## Biaxial strain in the (0001) plane needed for a given minimum direct gap in Al3Ga5Se6S2 (P3m1)

Question: at which biaxial strain in the (0001) plane does the minimum direct gap of Al3Ga5Se6S2 (P3m1) reach 1.311 eV, within 0.030 eV? Calculations with PBE+D3(BJ) in GPAW 26.7.0 answer it. Only the settings -1, 0, +1 and +2 % are available for runs.

The first run, at +1 %, gives 0.833 eV.

This is too low, and one run does not show which way to go. A second run at 0 % gives 1.057 eV.

A straight line through the last two runs reaches the target at about -1.1 %. The nearest available setting is -1 %, which gives 1.292 eV.

The result is close enough to 1.311 eV, and the search is complete after three runs.

Summary of all runs, in chronological order:

```
strain (%)  minimum direct gap (eV)
1                             0.833
0                             1.057
-1                            1.292
```